We want the mean nearest-neighbour distance of CsCaF3 (cubic perovskite) to be 2.501 Å, within 0.001 Å, and vary the biaxial strain in the (001) plane to get there. The calculations use PBE in VASP. The calculations are limited to 0, +1, +2 and +3 %, and no other settings are possible.

Starting at +2 %, the value comes out as 2.494 Å. The value so far is too low. Since stretching a crystal usually moves its atoms apart, the next setting should lie on the side that corrects this, so the next run uses +3 %. It gives 2.501 Å. The result falls within the tolerance. No further runs are needed.